## Selecting from crystals that contain gallium by maximum zone-centre phonon frequency without LO shift

We look for a crystal among 10 crystals that contain gallium with a maximum zone-centre phonon frequency without LO shift of 516.0 cm⁻¹, to within 20.0 cm⁻¹. Each candidate is calculated separately, using MACE-MPA-0 in MACE. The following table gives the bulk modulus for each candidate, as obtained in earlier calculations.

```
candidate          bulk modulus (GPa)
LuGa2InO6 (P-3m1)              166.75
GaIn4As2P3 (R3m)                60.35
NaEuGa6 (P4/mmm)                38.39
ScZrGa2 (Pmmm)                  90.79
Mn3GaFe3Si (R3m)               162.51
GaIn2N3 (Immm)                 176.41
AlGaIn5N7 (R3m)                124.47
Ga2In3P5 (Imm2)                 72.93
Al2GaSb2As (Cm)                 54.45
CaGa5 (F-43m)                   40.70
```

The search is guided by a trend seen in earlier results for crystals that contain gallium. Those with a higher bulk modulus mostly also have a higher maximum zone-centre phonon frequency without LO shift. The first candidate is ScZrGa2, and its maximum zone-centre phonon frequency without LO shift comes out as 208.2 cm⁻¹. Since the value is too low, we pick GaIn2N3, whose bulk modulus is higher at 176.41 GPa. The calculation gives 502.9 cm⁻¹. That settles it after two runs: this crystal is the one we were looking for.